### Selecting one of the crystals of space group P4mm that contain selenium by its maximum zone-centre phonon frequency without LO shift

We looked for a crystal with a maximum zone-centre phonon frequency without LO shift of 174.3 cm⁻¹, within 6.0 cm⁻¹, among 8 crystals of space group P4mm that contain selenium. Each candidate was calculated in turn with PBEsol in GPAW. For each candidate, the mean nearest-neighbour distance was available from previous calculations, as the table shows.

| candidate | mean nearest-neighbour distance (Å) |
|---|---|
| K2Ag2TeSe | 3.00 |
| Li2Ag2TeSe | 2.74 |
| Na2Au2TeSe | 2.90 |
| Pb2TeSe | 3.02 |
| Na2Zn2SeC | 2.44 |
| GeSnTeSe | 2.77 |
| Na2Ag2TeSe | 2.88 |
| NaLiCu2Se2 | 2.61 |

In choosing among the candidates, use was made of earlier results for crystals of space group P4mm that contain selenium: those with a larger mean nearest-neighbour distance had mostly shown a lower maximum zone-centre phonon frequency without LO shift.

For Na2Zn2SeC, the first candidate, the maximum zone-centre phonon frequency without LO shift was 485.4 cm⁻¹.

This was too high, so a crystal with a larger mean nearest-neighbour distance was taken next: Na2Au2TeSe, whose mean nearest-neighbour distance was 2.90 Å. It gave 169.8 cm⁻¹.

With this, the crystal in question had been found, and the search concluded.